Target: a mean nearest-neighbour distance of 2.385 Å for CaO (rock salt), within 0.003 Å. Setting varied: pressure. Method: r2SCAN in VASP. Keep in mind that the calculations are available at 0, 3, 6 and 9 GPa and at no other settings.

Run 1 is at 0 GPa and yields 2.405 Å.

The current value is too high, and pressure usually brings the atoms closer together. This points to 3 GPa as the next setting. The run gives 2.385 Å.

That result is close enough to the target, and the search ends.